For GaAlP2 (P-4m2), the biaxial strain in the (001) plane is sought at which the maximum zone-centre phonon frequency without LO shift equals 430.44 cm⁻¹ within a tolerance of 0.60 cm⁻¹. The maximum zone-centre phonon frequency without LO shift is calculated with PBE using VASP 6.6.1. Calculations are available only at 0, +0.5, +1 and +1.5 %.

Initially, a run is made at 0 %. It returns 441.89 cm⁻¹.

A value that is too high at the very edge of the range leaves only one direction open. Accordingly, +1 % is tried next, with a result of 434.49 cm⁻¹.

A straight line through the last two runs reaches the target at about +1.55 %. The nearest available setting lies at +1.5 %, where the result is 430.76 cm⁻¹.

With this result inside the tolerance, the search is complete after three runs.